We search 13 films that contain titanium for a density of states near the Fermi level of 0.38 states/eV per atom, within 0.03 states/eV per atom. One candidate is calculated at a time, with PBEsol in VASP.

Earlier calculations provide the mean nearest-neighbour distance for all candidates, as listed here.

\begin{tabular}{lrrr}
\hline
candidate & crystal structure & film & mean nearest-neighbour distance (Å) \\
\hline
Ti2W7(001) & – & 14 Å, Ti at the surface & 2.707 \\
ZrTiNiSi3(010) & Amm2 & 3.7 Å & 2.399 \\
TiCoSi(100) & Pnma & 6.1 Å & 2.284 \\
TiAl(100) & P4/nmm & 5.6 Å & 2.685 \\
TiVO4(010) & Cmmm & 13.0 Å & 1.865 \\
TiNiSiGe(100) & Pmn2\_1 & 7.7 Å & 2.405 \\
TiWSi4(110) & F222 & 6.1 Å & 2.444 \\
HfTiN2(10-10) & P-3m1 & 7.9 Å & 2.121 \\
TiZnPd2(110) & P4/mmm & 6.8 Å & 2.614 \\
Ti2Si3Ge(100) & C2 & 6.3 Å & 2.538 \\
TiCo2Sn(110) & Heusler & 6.4 Å & 2.486 \\
Ti3Ag(0001) & P6\_3/mmc & 9.6 Å & 2.798 \\
Ti2TaWN2(110) & P4mm & 4.3 Å & 2.001 \\
\hline
\end{tabular}

In earlier results for films that contain titanium, the mean nearest-neighbour distance and the density of states near the Fermi level mostly rise together. A larger mean nearest-neighbour distance points to a higher density of states near the Fermi level. This guides the search.

First we calculate Ti2W7(001). The density of states near the Fermi level is 0.82 states/eV per atom.

Above the target, so we move to a smaller mean nearest-neighbour distance. ZrTiNiSi3(010) has 2.399 Å and gives 1.11 states/eV per atom.

Against the rule of thumb, ZrTiNiSi3(010) moved away from the target. Other factors than mean nearest-neighbour distance matter too. We go on. As the result is too high, the search moves to a smaller mean nearest-neighbour distance and takes Ti2TaWN2(110) (2.001 Å), which comes out at 0.76 states/eV per atom.

This is too high. So a crystal with a smaller mean nearest-neighbour distance is next: TiVO4(010), with 1.865 Å. It gives 0.37 states/eV per atom.

The search is complete. This is the crystal it was looking for.